Which of 9 crystals of the Cu3Au type has a Young's modulus of 121.2 GPa, within 7.0 GPa? To answer this, candidates are calculated one after another using rev-vdW-DF2 in CP2K.

Earlier calculations give the following values of formation energy for the candidates.

| candidate | formation energy (eV/atom) |
|---|---|
| Ag3Au | −0.049 |
| LaSn3 | −0.549 |
| InIr3 | 0.212 |
| AgPt3 | 0.045 |
| TaPd3 | −0.338 |
| GaIr3 | 0.023 |
| Al3Rh | −0.422 |
| Ag3Pt | 0.023 |
| LaPb3 | −0.437 |

Previous results show a tendency, within crystals of the Cu3Au type, for a higher formation energy to go with a higher Young's modulus. This informs the order in which candidates are examined. First to be calculated is AgPt3, with a Young's modulus of 189.2 GPa. Since the result is above the target, TaPd3 is chosen next for its lower formation energy of −0.338 eV/atom. Its result is 156.9 GPa. The result lies above the target. The next choice, LaPb3, has a lower formation energy of −0.437 eV/atom and gives 48.8 GPa. Drawing a straight line through the two latest results gives a formation energy of about −0.371 eV/atom. Al3Rh, with −0.422 eV/atom, is the nearest of those remaining and gives 116.7 GPa. This crystal is therefore the one being looked for.